For CaF2 (fluorite), the question was at which pressure its Young's modulus would equal 109.8 GPa, within 2.0 GPa. It was answered with PBE calculations run in VASP 6.6.1. Only 0, 4, 8 and 16 GPa were available as settings for the runs.

The first calculation was done at 0 GPa and gave 98.8 GPa.

The value from the first run, made at the edge of the available settings, was too low. This left settings on one side only. 8 GPa came next and gave 120.1 GPa.

The straight line through the two latest points met the target at about 4.1 GPa. At 4 GPa, the nearest available setting, the result was 110.6 GPa.

The result matched the target of 109.8 GPa within the tolerance, and no further runs were made.

The table below lists all runs described above, in the order in which they were made.

| pressure (GPa) | Young's modulus (GPa) |
|---|---|
| 0 | 98.8 |
| 8 | 120.1 |
| 4 | 110.6 |